Calculations with PET-OMat-S in UPET 0.3.1 determine the biaxial strain in the (0001) plane at which the strain normal to the plane of MoN (P6_3mc) comes to −0.6 %, within 0.1 %. The choice of setting is restricted to -2, -1, +1 and +2 %.

The first run, at −2 %, gives 1.4 %. The value so far is too high. Since a crystal that is stretched in a plane usually gets thinner across it, the next setting is +1 %, which gives −0.6 %. This meets the target within the tolerance, and no further runs are needed.